Setting the mean nearest-neighbour distance of AlAs (zinc blende) through the biaxial strain in the (110) plane

Runs with PBE in VASP 6.6.1 are to find the biaxial strain in the (110) plane at which the mean nearest-neighbour distance of AlAs (zinc blende) is 2.4698 Å, within 0.0010 Å. Choice of setting is restricted to -0.75, 0, +0.75 and +1.5 %.

The first setting, 0 %, gives 2.4821 Å. The result so far is too high, and stretching a crystal usually moves its atoms apart. -0.75 % is therefore next and gives 2.4694 Å. This is within tolerance, and the search ends after two runs.